Selecting one of the crystals that contain hafnium by its formation energy

Goal: among 12 crystals that contain hafnium, find one with a formation energy of −1.885 eV/atom within 0.100 eV/atom. The formation energy is computed with PBE in CP2K 2026.2 for one candidate after another.

I collected the mean nearest-neighbour distance of the candidates from earlier calculations in the following table.

| candidate | mean nearest-neighbour distance (Å) |
|---|---|
| ZrHfO4 (I4_1/a) | 2.0511 |
| HfTiNO (R3m) | 2.1640 |
| HfSiO4 (I4_1/amd) | 1.7174 |
| HfO2 (I4_1/amd) | 2.0571 |
| ZrHf2TiN4 (Cm) | 2.2116 |
| ZrHfO4 (I-4m2) | 2.0670 |
| Zr2HfAl (Heusler) | 3.0021 |
| HfSiGeSnO8 (P-1) | 1.8857 |
| HfSi2GeO8 (P222_1) | 1.8263 |
| Zr2HfSnO8 (P-1) | 2.0981 |
| HfTiRu2O8 (P2/m) | 1.9996 |
| HfTiSi4 (C2/m) | 2.5236 |

Among crystals that contain hafnium, a larger mean nearest-neighbour distance has mostly gone with a higher formation energy in earlier results, so I chose the next candidate on that basis.

First run: HfSiO4, giving −3.164 eV/atom. Below the target, so next comes Zr2HfSnO8, whose mean nearest-neighbour distance is larger at 2.0981 Å. It gives −2.921 eV/atom. Since the result is below the target, I picked a crystal with a larger mean nearest-neighbour distance: HfTiSi4, at 2.5236 Å. It gives −0.568 eV/atom. The straight line through the last two results meets the target near a mean nearest-neighbour distance of 2.2854 Å, so I ran ZrHf2TiN4, whose mean nearest-neighbour distance of 2.2116 Å is the closest left. It gives −1.857 eV/atom. That matches the target of −1.885 eV/atom, and the search ends after four runs.